In this example we ask at which pressure the density of SnAsF (half-Heusler) reaches 6.016 g/cm³, within 0.020 g/cm³. We answer the question with calculations using PET-OMat-S in UPET 0.3.1. In the present case, a calculation can be run at 0, 1.5, 3 and 6 GPa only.

Our starting point is 0 GPa, which gives 5.876 g/cm³. The current value is too low. From physics we expect the following: pressure raises the density. Following this, we continue with 3 GPa and obtain 6.110 g/cm³. The last two runs define a straight line, which crosses the target at approximately 1.8 GPa. At the nearest available setting, 1.5 GPa, we obtain 6.003 g/cm³. This lies within the tolerance, and we stop the search at this point.